# Which biaxial strain in the (0001) plane sets the minimum direct gap of AlGa4InP6 (R3) to a given value

Target: minimum direct gap of AlGa4InP6 (R3) equal to 1.587 eV within 0.030 eV, varying biaxial strain in the (0001) plane. Method RPBE, code SIESTA 5.4.2. Geometries come from an earlier relaxation with PBEsol. There are no runs outside -2, -1, 0, +1 and +2 %, so intermediate settings cannot be checked.

First run, at −1 %: 1.650 eV. Too high. With a single point the direction is unknown, so a second run at 0 %: 1.499 eV. Between −1 % and 0 % there is no other available setting, and the target, 1.587 eV, lies between their results without either one being within the tolerance. −1 % comes closest with 1.650 eV. Interpolating linearly gives roughly −0.6 % for the target.